For SiGeO4 (P-42_1m), we search for the biaxial strain in the (001) plane that brings the volume per atom to 8.90 Å³ within 0.02 Å³. Each run is a PBEsol calculation in GPAW. For this question the available settings are -0.8, 0, +0.8 and +1.6 %. Intermediate values cannot be run.

Our starting point is 0 %, which gives 8.70 Å³. The result so far is too low, and stretching a crystal usually gives it more volume. On that basis the search continues with +0.8 %, which returns 8.80 Å³.

A straight line through the last two runs reaches the target at about +1.60 %. The nearest available setting is +1.6 %, which gives 8.90 Å³. That is close enough to the target of 8.90 Å³, and the search stops after three runs.